Goal: the share of Si replaced by Pb at which the lattice parameter b of SiGeSn2 (P-4m2) reaches 6.29 Å, within 0.02 Å. Calculations use PBE in the unnamed plane-wave code. The choice is limited to 0, 33.3, 66.7 and 100 %. Runs at other settings are not possible.

The first run is at 66.7 %. It gives 6.40 Å. This is too high. One run does not show which way to go, so a second run is made at 33.3 %. It gives 6.28 Å. Done. 33.3 %, with 6.28 Å. Total: two runs.